## Tuning the transverse strain of CdTe (zinc blende) by strain along [001] under uniaxial stress

For CdTe (zinc blende), the strain along [001] under uniaxial stress is sought at which the transverse strain equals −0.23 % within a tolerance of 0.05 %. The calculations use Stillinger-Weber in LAMMPS 22 Jul 2025. At settings other than -1.6, -0.8, +0.8 and +1.6 %, no runs could be done.

A first run is made at −0.8 %. It gives 0.25 %. It is known that a crystal that is stretched in one direction usually shrinks across it. With the current value too high, the search therefore moves to +0.8 %, where the result is −0.24 %. The deviation from the target is now within the tolerance, and the search is concluded. A value of exactly −0.23 % corresponds, by interpolation, to about +0.767 %.